### Adjusting the pressure to reach a target change in volume per atom in TaC (rock salt)

A value of the pressure is looked for at which the change in volume per atom of TaC (rock salt) lies within 0.2 % of -2.3 %. The calculations are done in the unnamed code with PBEsol. Calculations can be run only at the following settings: 4, 8, 12 and 16 GPa.

At 16 GPa, the first run gives -4.2 %. The search was started at an extreme setting, and the result came out too low. Only one direction is left open. With 8 GPa, the next run yields -2.2 %. The result is close enough to the target, -2.3 %, and no further runs are needed. In total, two runs were made.